The aim is to find the shear strain between [001] and [100] at which the mean nearest-neighbour distance of Cs3RbPt2Cl12 (P-4m2) reaches 2.6412 Å, to within 0.0010 Å. Calculations with PBE in the unnamed plane-wave code are used for this. Runs can be performed only at 0, +2.25, +4.5 and +6.75 %.

The first run, at 0 %, gives 2.6542 Å.

The first run used a setting at one end of the available range, and its value was too high. Only settings on one side therefore remain, and the next is +4.5 %, which gives 2.6418 Å.

That meets the target of 2.6412 Å within the tolerance, and the search stops after two runs.